We look for the biaxial strain in the (010) plane at which TiSiO4 (C2) has a band gap of 3.530 eV. A result within 0.005 eV of this counts as a match. All runs use optB88-vdW in VASP 6.6.1. Before these calculations, the crystal structures had been relaxed with PBEsol. To answer this, we work with a short list of settings: -1, 0, +1 and +2 %. No other settings can be used for the runs.

The search starts at 0 %, where the result is 3.498 eV.

The value is below the target. With only one result, we do not yet know which direction raises it, so we try +1 % next and get 3.460 eV.

The last two runs define a straight line, and that line reaches the target near -0.8 %. The closest setting on offer is -1 %. It gives 3.531 eV.

We have reached 3.530 eV within the tolerance, and the search ends here.